For HfSe2 (CdI2 type), the aim is to locate the pressure at which the density equals 7.73 g/cm³ within 0.04 g/cm³. The runs below were done with r2SCAN+D3(BJ) in VASP 6.6.1. For this question the available runs cover 0, 1, 2, 3 and 4 GPa only.

The first run, at 0 GPa, gives 7.42 g/cm³. So far the result is too low. It is known that pressure raises the density, so 1 GPa is the natural next step, and it gives 7.65 g/cm³. That moved toward the target without reaching it. Going further, to 3 GPa, gives 7.99 g/cm³. The target lies between the results at 1 GPa and 3 GPa, so the next run is at 2 GPa, between the two, and gives 7.83 g/cm³. The search ends without a setting inside the tolerance. The target of 7.73 g/cm³ lies between the results for 1 GPa and 2 GPa, which are neighbours among the available settings, but both miss it. The closest is 1 GPa, with 7.65 g/cm³. Interpolating linearly between them places the target at roughly 1.4 GPa.